The task is to find the strain along [110] under uniaxial stress at which SiGe (zinc blende) has a minimum direct gap of 1.35 eV, within 0.01 eV, using PBEsol calculations in Quantum ESPRESSO. The search is confined to 0, +0.75, +1.5 and +2.25 %, as these are the only settings at which runs can be made.

Starting at 0 %, the calculation gives 1.62 eV. With the first run at a limit of the range and its value too high, the remaining candidates all lie on one side. Trying +0.75 % next gives 1.54 eV. By a linear estimate from the last two runs, the target lies near +2.53 %. The run at +2.25 %, the nearest setting available, gives 1.35 eV. That meets the target within the tolerance, so no further runs are needed.